## Adjusting pressure to reach a target band gap in Ti3Bi4O12 (I4/mmm)

Target: a band gap of 3.051 eV for Ti3Bi4O12 (I4/mmm), within 0.020 eV. Setting varied: pressure. Method: HSE06 in VASP. The structures used here were first relaxed with r2SCAN. The tabulated values were then calculated on those fixed structures. Keep in mind that the calculations are available at 0, 2.5, 5 and 7.5 GPa and at no other settings.

At 0 GPa, the result is 2.882 eV.

Starting from an extreme setting, the first result was too low. Settings on that side are exhausted by definition, so we move inward to 2.5 GPa. The result there is 3.043 eV. This falls inside the tolerance, so no further runs are needed. In total the search took two runs.